What we set out to find was the biaxial strain in the (001) plane that brought the density of FeNiSi2 (P2_1) to 6.970 g/cm³ within 0.020 g/cm³, using LDA calculations in CP2K 2026.2. Only the settings -4.5, -3, -1.5 and 0 % are admissible for the calculations.

Our first try was at 0 %, which came out at 6.748 g/cm³.

Since stretching a crystal usually lowers its density, and our value was too low, we went to -3 % next. It came out at 6.975 g/cm³. That was within the tolerance, so we stopped there.